### Crystals of three elements with a chosen maximum zone-centre phonon frequency without LO shift

Search among 14 crystals of three elements for a maximum zone-centre phonon frequency without LO shift of 749.10 cm⁻¹, within 20.00 cm⁻¹. Each maximum zone-centre phonon frequency without LO shift is calculated separately, with PET-MAD-S 1.6+D3(BJ) in UPET. Earlier calculations give the bulk modulus of each candidate:

```
candidate          bulk modulus (GPa)
In2SbP (R3m)                       54
HfPtS4 (C2/m)                      40
CaMoN2 (P6_3/mmc)                 223
Nb4As3P (C2)                      165
Mo3Se2S4 (Cm)                      46
YAlN2 (R-3m)                      192
Sc4InN5 (C2/m)                    196
Sn4SeS7 (P3m1)                     40
NbInF8 (Amm2)                      46
YIn2N3 (P-3m1)                    173
V2CdO6 (Fm-3m)                    222
Ga3In2As5 (C2)                     61
Zn3Te2S (I-4m2)                    57
Ca2NF (P-3m1)                      74
```

For crystals of three elements, a higher bulk modulus mostly goes with a higher maximum zone-centre phonon frequency without LO shift. We use this to pick the next candidate.

The first candidate is Sc4InN5. Its maximum zone-centre phonon frequency without LO shift comes out at 607.57 cm⁻¹. The value falls short. The choice moves to a higher bulk modulus: CaMoN2, at 223 GPa. It gives 747.53 cm⁻¹. This is the crystal that was sought.